Target: a longitudinal speed of sound of 4.586 km/s (tolerance 0.030 km/s) for Zn4TeSe3 (Amm2), adjusted through the share of Se replaced by S. Method: PBEsol, VASP. The computed settings are restricted to 0, 33.3, 66.7 and 100 %.

At 0 %, the first calculation yields 4.216 km/s. An end setting was used first and its value is too low. Only one side is left to search, and 33.3 % comes next, with 4.375 km/s. The last two results, connected by a straight line, meet the target at about 77 %. At 66.7 %, the closest available setting, the result is 4.588 km/s. The result agrees with the target of 4.586 km/s within the tolerance, so no further runs were made.